**Searching crystals that contain iron for a target volume per atom**

I look for a volume per atom of 12.3 Å³, within 0.4 Å³, among 16 crystals that contain iron. Each candidate is calculated separately with r2SCAN in the unnamed plane-wave code.

The table gives the known mean atomic mass of every candidate.

| candidate | mean atomic mass (u) |
|---|---|
| NaFeAs (P4/nmm) | 51 |
| VFeRu2 (Heusler) | 77 |
| FeCoRuGe (P3m1) | 72 |
| Ba2SrFe3O9 (P-3m1) | 45 |
| FeTeSe (Pmn2_1) | 87 |
| Sc2Ga4FeGe2 (I4/mmm) | 63 |
| Cr2FeS4 (spinel) | 41 |
| Fe7Ni2 (P-31m) | 56 |
| Ba2Fe2Se2Br2O (I4/mmm) | 80 |
| FeSbI (Pmn2_1) | 102 |
| LaAl2FeO6 (I-42m) | 34 |
| Fe4Ni (R-3m) | 56 |
| Fe2SnPbO6 (P4/mmm) | 53 |
| Fe5Ni2Pd2Pt (P4mm) | 80 |
| Fe3P (I-4) | 50 |
| Fe5Co3Ni2 (Cmmm) | 57 |

I rely on a trend seen in earlier results for crystals that contain iron: a higher mean atomic mass usually means a larger volume per atom.

VFeRu2 comes first. It gives 13.3 Å³. Too high. Moving to a lower mean atomic mass, the next choice is FeCoRuGe (72 u), which yields 12.5 Å³. This crystal meets the target. Done after two runs.